**Target mean nearest-neighbour distance for InSb (zinc blende): scan of share of In replaced by Al**

At which share of In replaced by Al does the mean nearest-neighbour distance of InSb (zinc blende) reach 2.6927 Å within 0.0040 Å? Determined by calculations with LDA in GPAW 26.7.0. Calculations can be run at 0, 25, 50, 75 and 100 % and at no other settings.

The first run, at 100 %, gives 2.6408 Å. Since the first run, at an extreme setting, fell short, the remaining candidates all lie on one side. 50 % gives 2.6821 Å. Right direction, not far enough. Next 25 %: 2.7017 Å. No setting meets the target of 2.6927 Å. The neighbouring settings 25 % and 50 % bracket it, but neither is within tolerance. Closest is 25 % with 2.7017 Å. A linear interpolation reaches the target at about 36 %.